## WMoB4 (R-3m): adjusting biaxial strain in the (10-10) plane to reach a set density

Goal: a density of 10.11 g/cm³ (within 0.02 g/cm³) for WMoB4 (R-3m), reached by changing the biaxial strain in the (10-10) plane. Calculations were done with PET-OMAD-S in UPET. The possible settings were -1.5, -0.75, 0, +0.75 and +1.5 %, and runs were restricted to these.

We started at 0 %, which gave 9.89 g/cm³. Because stretching a crystal usually lowers its density and the last result was too low, the next setting followed directly: -1.5 %. Its run gave 10.10 g/cm³. The value was within the tolerance, so we stopped after two runs.